Which pressure gives K3IO (Pm-3m) the wanted mean nearest-neighbour distance

The question here is which pressure brings the mean nearest-neighbour distance of K3IO (Pm-3m) to 2.7563 Å, within 0.0100 Å. I ran PBEsol in VASP 6.6.1 to find it. The available runs cover 0, 2, 4 and 6 GPa and nothing in between.

Starting at 0 GPa, I obtain 2.8524 Å. At this point the value was too high, and it is known that pressure usually brings the atoms closer together. Following that, I tried 2 GPa, which gave 2.7786 Å. Since the last step fell short, I continue to 4 GPa and get 2.7250 Å. The search ends without a match. The target, 2.7563 Å, falls between the results for the neighbouring settings 2 GPa and 4 GPa, and neither of them is close enough. I list 2 GPa as the nearest, with 2.7786 Å. Interpolating linearly between the two, I would expect the target at about 2.8 GPa.